Finding a crystal with a given formation energy among crystals that contain aluminium

Which of 10 crystals that contain aluminium has a formation energy of -1.022 eV/atom, within 0.070 eV/atom? We calculate the formation energy one candidate at a time with PBEsol in VASP. For each candidate, the volume per atom from earlier calculations is as follows.

```
candidate	structure	volume per atom (Å³)
Al2CoCu3	P4mm	11.89
Ti3AlGe	Pm-3m	19.80
ScAlN2	Pmn2_1	11.63
Al11In	Amm2	17.07
InAlN2	Pm	10.48
Al5Sb4As	I-4	27.92
YScAl2O6	P-3m1	11.00
ZrAlCd2	Heusler	19.66
Al10CuMo	R-3	15.35
Al4InBN6	Cm	10.36
```

For crystals that contain aluminium, earlier results mostly pair a larger volume per atom with a higher formation energy. Candidates are picked with this in mind.

A first run on Al10CuMo yields -0.049 eV/atom. The value lies above the target. Next is Al4InBN6, whose volume per atom of 10.36 Å³ is smaller, and it gives -1.039 eV/atom. With this result, the crystal that was looked for is found after two runs.